Among 8 crystals of two elements, we seek one with an entropy at 298 K of 38.0 J/(K·mol of atoms) within 1.0 J/(K·mol of atoms). The entropy at 298 K is calculated for one candidate at a time with PBEsol in VASP 6.6.1. The following table gives the mean nearest-neighbour distance of the candidates, taken from previous calculations.

```
candidate    structure  mean nearest-neighbour distance (Å)
FeS2              Pnnm                               2.1947
CaLa3       Cu3Au type                               3.6795
CuPt           WC type                               2.6474
Al2Ru           I4/mmm                               2.5823
VSi2            P6_422                               2.4713
SrPd2      cubic Laves                               2.9093
SrI2          fluorite                               3.4242
InCu3       Cu3Au type                               2.6826
```

Earlier results for crystals of two elements show that those with a larger mean nearest-neighbour distance mostly also have a higher entropy at 298 K. This tendency guides the choice of candidates.

The initial candidate, FeS2, returns an entropy at 298 K of 16.9 J/(K·mol of atoms). This result is too low, so a crystal with a larger mean nearest-neighbour distance is chosen next: SrPd2, with a mean nearest-neighbour distance of 2.9093 Å. It gives 40.4 J/(K·mol of atoms). The linear estimate based on the preceding two results gives a mean nearest-neighbour distance of roughly 2.8363 Å. We therefore calculate InCu3 (2.6826 Å), the closest remaining candidate, and obtain 37.9 J/(K·mol of atoms). This crystal is therefore the one sought, and the search ends after three runs.